The share of B replaced by Al at which BN (single layer) attains a prescribed electron affinity

The question is at which share of B replaced by Al the electron affinity of BN (single layer) reaches 1.865 eV, within 0.050 eV. It is answered by calculations with PBE in SIESTA 5.4.2. At settings other than 0, 33.3, 66.7 and 100 %, no runs could be done.

The search begins at 0 %, where the result is 1.392 eV.
Since the search began at an end of the range and the result there is too low, only one side of the range is left to examine. The calculation at 33.3 % gives 1.677 eV.
A straight line fitted through the two latest points meets the target near 55 %. The closest setting available, 66.7 %, yields 1.837 eV.
Since this value satisfies the tolerance, the search terminates after three runs.